Si2N2O (Cmc2_1): mean nearest-neighbour distance against thickness of a film with (110) faces

Question: at which thickness of a film with (110) faces does the mean nearest-neighbour distance of Si2N2O (Cmc2_1) reach 1.6579 Å, within 0.0008 Å? We answer this with CHGNet 0.3.0 calculations in the chgnet package. Runs can be done at 4.7, 9.4, 14.1 and 18.8 Å and nowhere else. Any answer has to come from one of these settings.

Starting point: 9.4 Å. This gives 1.6692 Å. We are above the target. With one point the direction is unclear, so the next run is at 4.7 Å. It yields 1.6575 Å. This matches 1.6579 Å within the tolerance. No further runs are needed.